This section searches for the thickness of a film with (101) faces that gives TiAl (P4/mmm) a density of states near the Fermi level of 1.159 states/eV per atom, with a tolerance of 0.020 states/eV per atom. All runs use r2SCAN, as implemented in VASP 6.6.1. The available settings are limited to 4.6, 6.9, 9.2 and 11.5 Å.

We start at 4.6 Å, which gives 1.410 states/eV per atom.

The value from the first run, at the end of the range, is too high. The search therefore continues on the one remaining side with 9.2 Å, which yields 1.115 states/eV per atom.

The target lies between the results at 4.6 Å and 9.2 Å, so the next run is at 6.9 Å, between the two. It gives 1.166 states/eV per atom.

This meets the target of 1.159 states/eV per atom within the tolerance, and no further runs are needed.